The task is to find which of 11 films that contain aluminium has a minimum direct gap of 0.77 eV, within 0.09 eV. The minimum direct gap is calculated for one candidate at a time with r2SCAN in VASP 6.6.1. Values of mean nearest-neighbour distance for each candidate, from earlier calculations, are listed below.

```
candidate	crystal structure	film	mean nearest-neighbour distance (Å)
Al2O3(100)	C2/m	5.7 Å	1.781
ZnAlSbTe(11-20)	R3m	6.5 Å	2.621
Al3InBAs5(11-20)	R3m	3.9 Å	2.295
AlIn2Sb3(100)	I-4m2	6.9 Å	2.761
AlGa4As5(100)	Imm2	8.1 Å	2.433
AlB2N3(010)	Cc	8.0 Å	1.505
AlTlAsP(11-20)	P3m1	8.2 Å	2.439
Al2InBi2As(010)	Cm	6.7 Å	2.590
ScAlN2(11-20)	P3m1	5.0 Å	1.889
Ga3AlAs4(11-20)	P3m1	10.0 Å	2.431
AlIn2As3(100)	I-4m2	6.3 Å	2.549
```

In earlier results for films that contain aluminium, mean nearest-neighbour distance and minimum direct gap mostly change in opposite directions. Candidates are chosen accordingly.

AlB2N3(010) is calculated first and gives 3.09 eV.

The result exceeds the target. The next candidate has a larger mean nearest-neighbour distance: Al3InBAs5(11-20) (2.295 Å), which gives 1.93 eV.

Too high. Moving to a larger mean nearest-neighbour distance, the next run is Al2InBi2As(010) (mean nearest-neighbour distance 2.590 Å), with a result of 0.71 eV.

This is the required crystal. The search is complete after three runs.